Searching films with (010) faces for a target ionisation energy

This section describes a search over 11 films with (010) faces. The target is an ionisation energy of 5.401 eV, with a tolerance of 0.080 eV, and each ionisation energy is computed with HSE06@PBE in GPAW, one candidate at a time. Before these calculations, the structures were relaxed with a different method, PBEsol. The candidates and their band gap, as known from earlier calculations, are these:

\begin{tabular}{lrrr}
\hline
candidate & crystal structure & film & band gap (eV) \\
\hline
Al3As2P(010) & Cc & 6.0 Å & 0.854 \\
HfO2(010) & P2\_12\_12 & 10.3 Å & 3.890 \\
Al3SbAsP(010) & Cm & 8.2 Å & 1.717 \\
AlGa2In3As3P3(010) & Cm & 18.3 Å & 1.416 \\
Al2In2BAs5(010) & Cm & 6.0 Å & 0.818 \\
Ge2N2O(010) & Cc & 8.1 Å & 3.129 \\
AlGaPN(010) & Cm & 5.2 Å & 2.019 \\
ZrSiN2F2(010) & – & 7 Å, F at the surface & 4.066 \\
HfGeO4(010) & P2\_1/m & 3.9 Å & 6.304 \\
GaInN2(010) & Cm & 5.0 Å & 1.661 \\
ZrHfS4(010) & P2\_1/c & 9.4 Å & 1.831 \\
\hline
\end{tabular}

To choose among the candidates, we relied on a trend seen in earlier results for films with (010) faces: a larger band gap mostly comes with a higher ionisation energy. The first candidate is Ge2N2O(010), and its ionisation energy comes out as 7.481 eV. Too high, so we move to a smaller band gap. The candidate Al2In2BAs5(010) has 0.818 eV and gives 5.425 eV. This is the crystal we were looking for, so the search ends here.